Candidates: 14 crystals of two elements. The minimum direct gap of each is calculated in turn with PW91 in GPAW 26.7.0 until one reaches 1.0 eV within 0.2 eV. Structural relaxation was done separately, with r2SCAN, prior to these calculations.

The table below gives the mean atomic mass of every candidate, which is known beforehand.

```
candidate    structure  mean atomic mass (u)
MgO           wurtzite                    20
WSe3            P4/ncc                   105
InI               Cmcm                   121
CaCl2           rutile                    37
WS3             P4/ncc                    70
FeP2              Pnnm                    39
TlI               Cmcm                   166
Nb2O5           I4/mmm                    38
SiO2          fluorite                    20
Ta2O5             Cmmm                    63
SnO2              Pbcn                    50
CdTe       zinc blende                   120
SiO2          P4_12_12                    20
Ru2Ge3           P-4c2                    84
```

For crystals of two elements, earlier results show that those with a higher mean atomic mass mostly have a smaller minimum direct gap. The next candidate is chosen on this basis. First run: Ta2O5, giving 2.8 eV. The result is above the target, so the next candidate has a higher mean atomic mass: WSe3, at 105 u. It gives 0.6 eV. From a straight line through the two latest results, the target corresponds to a mean atomic mass of about 97 u. The next candidate is Ru2Ge3, at 84 u, with a result of 0.3 eV. The rule of thumb fails for Ru2Ge3, whose result moved away from the target. The mean atomic mass is not the sole influence. Further candidates follow. Since the value falls short of the target, WS3 is chosen next for its lower mean atomic mass of 70 u. Result: 1.0 eV. This is the crystal sought, and the search ends.